The aim is to find the biaxial strain in the (001) plane that brings the band gap of Al2Os (I4/mmm) to 0.34 eV, to within 0.01 eV. Calculations use PBE in the unnamed code. The available settings are -1.6, -0.8, 0, +0.8 and +1.6 %, and runs are limited to these.

Starting at 0 %, the calculation yields 0.30 eV. Since the result falls short and a single run cannot show the direction, we probe +1.6 %. The result is 0.20 eV. Drawing a straight line through the last two points puts the target near −0.64 %. We run the closest available setting, −0.8 %, and get 0.34 eV. After three runs, −0.8 % gives 0.34 eV, which meets the target of 0.34 eV.